We look for a crystal with an ionisation energy of 5.0 eV within 0.1 eV among 8 films that contain carbon. Each candidate gets its own PBEsol calculation in GPAW. The calculations start from structures already relaxed with r2SCAN.

Earlier calculations give the band gap of each candidate, as the following table lists.

```
candidate          crystal structure             film  band gap (eV)
CaCN2(11-20)                    R-3m            7.4 Å            3.0
CaC2(110)                     I4/mmm           10.8 Å            1.4
GePb2C(11-20)                    R3m            4.0 Å            0.5
SiC(10-10)                    P6_3mc  5.3 Å, H-capped            3.2
Ag2CO3(001)                   P2_1/m            4.9 Å            1.4
CsCSN(100)                      Pnma           15.9 Å            4.2
Si3Ge2SnC2(11-20)               P3m1            7.2 Å            0.3
HfSiC2(11-20)                    R3m            6.6 Å            0.8
```

Earlier results on films that contain carbon guide the search. In that group, crystals whose band gap is larger mostly have a higher ionisation energy.

CaCN2(11-20) comes first. Its ionisation energy is 4.6 eV.

We need a larger band gap and take CsCSN(100), with 4.2 eV. It returns 5.5 eV.

A linear estimate from the last two results suggests a band gap of roughly 3.5 eV. The closest remaining candidate is SiC(10-10) (3.2 eV), which yields 5.0 eV.

That matches the target 5.0 eV within the tolerance, and the search stops at this crystal after three runs.